The aim here is to find which of 8 crystals of space group R3m that contain sulfur has a linear thermal expansion coefficient at 300 K of 5.84 ×10⁻⁶/K within 0.10 ×10⁻⁶/K, calculating the linear thermal expansion coefficient at 300 K with PBEsol in Quantum ESPRESSO for one candidate at a time. The following table gathers the Debye temperature of the candidates, taken from earlier calculations.

| candidate | elastic Debye temperature (K) |
|---|---|
| CdZnS2 | 270.8 |
| ZnHgS2 | 224.8 |
| MgCdS2 | 261.1 |
| MgHgS2 | 210.0 |
| ZnCdSeS | 241.9 |
| MgZnSeS | 287.6 |
| CdHgS2 | 185.9 |
| ZnBeS2 | 468.9 |

Among crystals of space group R3m that contain sulfur, a higher Debye temperature has mostly gone along with a larger linear thermal expansion coefficient at 300 K in earlier results, which served as a guide in this search.

The first candidate is MgCdS2, whose linear thermal expansion coefficient at 300 K comes out as 4.37 ×10⁻⁶/K. To raise the value, the search moves to a higher Debye temperature and takes MgZnSeS (287.6 K), which gives 6.70 ×10⁻⁶/K. The two most recent results, joined by a straight line, point to a Debye temperature near 277.8 K, and CdZnS2, with 270.8 K the closest of those left, gives 5.78 ×10⁻⁶/K. This is the crystal that was sought, and the search ends here.